Tuning the density of states near the Fermi level of BaSi2 (CdI2 type) through the thickness of a film with (11-20) faces

The aim of this part of the work was to locate the thickness of a film with (11-20) faces for which the density of states near the Fermi level of BaSi2 (CdI2 type) equals 0.336 states/eV per atom within a tolerance of 0.008 states/eV per atom. The calculations were carried out with PBE in GPAW. Since runs are possible only at 6.1, 8.2, 10.2 and 12.2 Å, the answer is restricted to these values.

We began at 12.2 Å, where the calculation yields 0.310 states/eV per atom. With the first run at the edge of the range giving too low a value, the search could continue in one direction only, and the run at 10.2 Å then gave 0.311 states/eV per atom. Although the change went the right way, it was too small, and the next calculation was therefore made further on, at 8.2 Å. It yields 0.332 states/eV per atom. The result is thus within the tolerance, and the search concluded after three runs in total.